At what thickness of a film with (110) faces does the mean nearest-neighbour distance of FeCo (CsCl type) reach 2.4319 Å, within 0.0007 Å? We answer this with calculations using EAM in LAMMPS. Only the following settings are available for runs: 4, 8, 12.1 and 16.1 Å.

The first run, at 12.1 Å, gives 2.4372 Å. The value is above the target. With only one run we do not yet know the direction, so we try 8 Å and obtain 2.4322 Å. This result is close enough to the target of 2.4319 Å, and we stop here after two runs.